Among 14 crystals that contain indium, one is sought with a band gap of 1.254 eV, within 0.100 eV. Since each band gap must be calculated with G0W0@PBE in VASP 6.6.1, the candidates are taken one by one. Before the present calculations, all structures were relaxed with PBE.

For all candidates, the mean atomic mass is known in advance:

```
candidate   structure  mean atomic mass (u)
Al2InN3         P-3m1                  35.1
ScAl2InO6       P-3m1                  31.0
Al3InSb4        P-43m                  85.4
AlInO3            R3c                  38.0
InP2N3             Cm                  36.5
ScInN2           Pmmn                  46.9
ScGa2InO6          R3                  39.5
GaIn2BN4           Pm                  45.8
Ga3InP4           R3m                  56.0
ScAlGaInS6         R3                  44.9
InAlN2          P-4m2                  42.5
Al2GaInO6          Cm                  33.5
GaInB2N4        P-42m                  32.8
TaInO4           Cmmm                  60.0
```

The choice is guided by earlier results for crystals that contain indium, which show that those with a higher mean atomic mass mostly have a smaller band gap. The first candidate is GaInB2N4, and its band gap comes out as 2.727 eV. Too high. We move to a higher mean atomic mass and take ScInN2, whose mean atomic mass is 46.9 u. The result is 2.346 eV. Since the value lies above the target, TaInO4 follows, with its higher mean atomic mass of 60.0 u. It yields 3.807 eV. Against expectation, the result for TaInO4 is further from the target than before. Other factors besides the mean atomic mass must play a role. We continue. Since the value lies above the target, Al3InSb4 follows, with its higher mean atomic mass of 85.4 u. It yields 1.241 eV. This crystal is therefore the one that was sought, and the search ends here.